This search looked among 8 crystals that contain oxygen for one with a minimum direct gap of 8.05 eV, within 0.20 eV, calculating one candidate after another with r2SCAN0 in VASP 6.6.1. The table below lists the volume per atom of each candidate, taken from earlier calculations.

\begin{tabular}{lr}
\hline
candidate & volume per atom (Å³) \\
\hline
Mg2GaIn3O8 (R-3m) & 12.0 \\
BeO (rock salt) & 5.8 \\
La2O3 (P-3m1) & 16.2 \\
Mg2Al3GaO8 (R-3m) & 9.5 \\
Cu2O (Pn-3m) & 12.9 \\
SrSiO3 (cubic perovskite) & 9.6 \\
BaO (rock salt) & 21.0 \\
MgO (rock salt) & 9.1 \\
\hline
\end{tabular}

The choice was guided by earlier results for crystals that contain oxygen, in which a larger volume per atom mostly went with a smaller minimum direct gap.

Mg2GaIn3O8 came first and gave a minimum direct gap of 4.87 eV.

Too low, so the search moved to a smaller volume per atom, choosing BeO at 5.8 Å³. It gave 12.37 eV.

A linear estimate from the last two results pointed to a volume per atom of about 9.4 Å³. The nearest remaining candidate was Mg2Al3GaO8 (9.5 Å³), which gave 7.89 eV.

This was the crystal that was sought, and the search stopped after three runs.